For Ge (P4_32_12), the minimum direct gap is to be brought to 0.89 eV, within 0.02 eV, by choosing the biaxial strain in the (100) plane. Calculations with HSE06 in VASP at different settings settle the question. Here the available settings are -1.5, 0, +1.5 and +3 %, and results exist for no others.

We begin at 0 % and obtain 1.02 eV.

That lies above the target. To learn which way to move, we add a run at +1.5 %, which gives 0.89 eV.

That is close enough to the target, and the search is complete after two runs.